**Screening crystals of four elements by mean nearest-neighbour distance**

I searched 14 crystals of four elements for a mean nearest-neighbour distance of 2.16 Å, allowing 0.03 Å either way, calculating one candidate at a time with PBE in CP2K.

The mean atomic mass of each candidate was already known. I list it below.

```
candidate,structure,mean atomic mass (u)
LiY3Te2S3,P-62m,69.4
Ti2V2WMo,C2/m,79.6
TiNbAsC,R3m,56.9
ZrNb4C2N3,R-3m,52.9
Sc2Cu3Ru3C2,Pmmm,60.8
SrHgPbSe3,P-6,122.1
Zn3CdSe2S2,P3m1,66.3
TiAlCoPt,Pmmm,82.2
ScGaAu2Se4,P-3m1,103.1
CdGeBiN,P3m1,102.0
LuScMn2O6,P-3m1,42.6
NaAgPdH4,I-4m2,34.5
B3BiSbAs,P3m1,73.0
KTiTlF6,P3m1,45.0
```

The choice of candidates follows earlier results for crystals of four elements: there, those whose mean atomic mass is higher mostly have a mean nearest-neighbour distance that is larger as well.

The first candidate was ZrNb4C2N3. Its mean nearest-neighbour distance came out as 2.23 Å.

The value lies above the target, so I went on to KTiTlF6, whose mean atomic mass is lower (45.0 u). It gave 2.14 Å.

This crystal is the one I was looking for, so the search ends here.